## Which strain along [1-100] under uniaxial stress gives AlGa2In2As5 (R3m) the uniaxial stress we want?

For AlGa2In2As5 (R3m), which strain along [1-100] under uniaxial stress gives a uniaxial stress of −1.806 GPa, within 0.200 GPa? I find out by running PET-MAD-S 1.6 calculations in UPET 0.3.1. You can choose among -2, -1, +1 and +2 %, since these are the settings at which runs can be done.

The first calculation is at −1 %. It gives −0.834 GPa. The current result is too high. I use the fact that more stretching needs more tensile stress to choose the side, and run −2 %. The result is −1.698 GPa. The result lies within the tolerance, so I am done after two runs.